The aim here is to find the thickness of a film with (10-10) faces at which the mean nearest-neighbour distance of Ta2NbN3 (P-62m) comes to 2.053 Å, within 0.003 Å. Each step is a PBEsol calculation run in GPAW 26.7.0. Since calculations could be done at 4.5, 9, 13.5 and 18 Å only, the question must be answered among these values.

A first calculation at 9 Å yields 2.029 Å.

The result lies below the target, and the direction is not yet known, so we add a run at 4.5 Å. It gives 2.003 Å.

The last step went the wrong way, so the next run is at 13.5 Å, on the other side. It gives 2.045 Å.

That was in the right direction but fell short, so the next run is at 18 Å, further along, which gives 2.054 Å.

This is within the tolerance, so the search ends here.